## A search of crystals of space group P3m1 for a prescribed density of states near the Fermi level

For 15 crystals of space group P3m1, the density of states near the Fermi level is not yet known. The crystal that reaches 0.50 states/eV per atom, within 0.04 states/eV per atom, is located by calculating the candidates successively with PBE in VASP 6.6.1.

Earlier calculations provide the volume per atom for every candidate. These values are given in the following table.

```json
[
  {"candidate": "Fe3Co7", "volume per atom (Å³)": 11.1},
  {"candidate": "NiCu2Pt", "volume per atom (Å³)": 12.9},
  {"candidate": "CdCu2O3", "volume per atom (Å³)": 13.3},
  {"candidate": "NiCuPt", "volume per atom (Å³)": 13.1},
  {"candidate": "Ta2Ru2CN3", "volume per atom (Å³)": 11.6},
  {"candidate": "Cd2SbCl", "volume per atom (Å³)": 34.3},
  {"candidate": "TaNbSi", "volume per atom (Å³)": 17.7},
  {"candidate": "SrAlCdSi2", "volume per atom (Å³)": 24.3},
  {"candidate": "ZrTiVN3", "volume per atom (Å³)": 10.2},
  {"candidate": "FeNi2Pt", "volume per atom (Å³)": 12.7},
  {"candidate": "ZnInNiSb", "volume per atom (Å³)": 19.8},
  {"candidate": "AlGa3Sb3P", "volume per atom (Å³)": 27.8},
  {"candidate": "Al3CoCu", "volume per atom (Å³)": 14.3},
  {"candidate": "TaCrCo", "volume per atom (Å³)": 14.0},
  {"candidate": "Ta2Mo2CN3", "volume per atom (Å³)": 10.7}
]
```

Within crystals of space group P3m1, earlier calculations show that a lower density of states near the Fermi level mostly accompanies a larger volume per atom. Candidates are chosen with this in mind.

1. Starting with AlGa3Sb3P, one obtains a density of states near the Fermi level of 0.06 states/eV per atom.
2. Since the value is too low, TaNbSi is calculated next, its volume per atom (17.7 Å³) being smaller. The result is 0.49 states/eV per atom.

This crystal is the one sought, and the search concludes after two runs.